Density of Ta4Fe2IrOs (R-3m) as a function of strain along [0001] under uniaxial stress

Calculations with PBE in the unnamed code are used to identify the strain along [0001] under uniaxial stress that brings the density of Ta4Fe2IrOs (R-3m) to 16.27 g/cm³, within 0.01 g/cm³. The set of permitted settings comprises -3.6, -2.4, -1.2 and 0 % and nothing beyond these.

The search begins at -2.4 %, where the result is 16.33 g/cm³.
It is known that stretching a crystal usually lowers its density. As the value at this stage is too high, the search proceeds to 0 %, which gives 16.20 g/cm³.
The last two runs, joined by a straight line, indicate the target at roughly -1.3 %. The closest setting that can be used is -1.2 %, where the result is 16.27 g/cm³.
With this result the target of 16.27 g/cm³ is met within the tolerance, and the search is complete.